At which biaxial strain in the (10-10) plane does the mean nearest-neighbour distance of La2AgAu4Pb (R-3m) reach 3.02 Å, within 0.01 Å? This section answers the question with PET-MAD-S 1.6 calculations in UPET. The runs can only be made at the following settings: -3, -2, -1 and 0 %.

At 0 %, the first run gives a value of 3.04 Å. To correct a value that is too high, we use the fact that stretching a crystal usually moves its atoms apart. This leads to -1 %, and the run gives 3.02 Å. This meets the tolerance, and the search finishes.